### Screening films that contain selenium for ionisation energy

Exercise: which of 13 films that contain selenium has an ionisation energy of 5.35 eV, within 0.04 eV? The ionisation energy is calculated one candidate at a time with PBE in GPAW. Values of mean nearest-neighbour distance for the candidates, known from earlier calculations, are given in the table.

| candidate | crystal structure | film | mean nearest-neighbour distance (Å) |
|---|---|---|---|
| NaBiTeSe(11-20) | R3m | 8.7 Å | 2.8252 |
| Li2Ga2Se3S(11-20) | – | 8 Å, S at the surface | 2.3395 |
| Mg2TeSe(001) | – | 12 Å, Se at the surface | 2.7209 |
| Pb2SeS(100) | Pmmn | 4.3 Å | 2.7498 |
| Zn4TeSeS2(010) | Cm | 8.1 Å | 2.3649 |
| Cu6Ag2SeO3(0001) | – | 12 Å, Se at the surface | 1.9813 |
| Cd2SeS(11-20) | R3m | 4.3 Å | 2.5108 |
| NaGaSe2(101) | I4/mcm | 9.9 Å | 2.5418 |
| Sn2SeS(11-20) | R-3m | 4.2 Å | 2.6808 |
| Bi2Se3(100) | Pnma | 11.7 Å | 2.7765 |
| ZnSe(110) | zinc blende | 10.0 Å | 2.4388 |
| Cd4SeS3(010) | Cm | 4.2 Å | 2.4901 |
| Ge2SnTe2Se(010) | Cm | 6.3 Å | 2.6679 |

The choice is guided by a trend seen in earlier results for films that contain selenium: a larger mean nearest-neighbour distance mostly comes with a lower ionisation energy.

1. Start with Sn2SeS(11-20). The result is 4.85 eV.
2. This is too low, so a crystal with a smaller mean nearest-neighbour distance is tried next: ZnSe(110), whose mean nearest-neighbour distance is 2.4388 Å. It gives 5.69 eV.
3. Drawing a straight line through the last two points gives a target mean nearest-neighbour distance of about 2.5368 Å. The candidate closest to this is NaGaSe2(101), with 2.5418 Å. It yields 5.38 eV.

The result meets the target of 5.35 eV, so this is the crystal that was looked for.